The question is at which thickness of a film with (11-20) faces the ionisation energy of GaAlSb2 (R3m) reaches 4.570 eV, within 0.006 eV. I approached it with PBEsol+D3 calculations in SIESTA. Structural relaxation was carried out separately, with PBE, prior to these calculations. The available settings are limited to 6.6, 8.8, 11 and 13.2 Å, so the answer has to be taken from among these.

At 6.6 Å, the calculation gives 4.692 eV. With the first run at the end of the available range giving a value that is too high, all remaining settings lie on one side of it. Of these, 11 Å is tried next and gives 4.593 eV.

Since the previous step helped but did not suffice, 13.2 Å was tried next and gave 4.572 eV. This lies within the tolerance, so the search ends here.